## Finding the pressure at which Ag (P6_3/mmc) reaches a target lattice parameter c

Calculations with PBEsol in VASP are used to determine the pressure at which the lattice parameter c of Ag (P6_3/mmc) equals 9.2769 Å, within a tolerance of 0.0080 Å. Calculations can be carried out only at the following settings: 0, 2.5, 5 and 7.5 GPa.

The first run, at 0 GPa, gives 9.3348 Å.

The value obtained so far is too high. Since pressure usually shortens the lattice parameters, the next run uses 2.5 GPa, which gives 9.2774 Å.

With this value the target of 9.2769 Å is met within the tolerance, and the search is finished.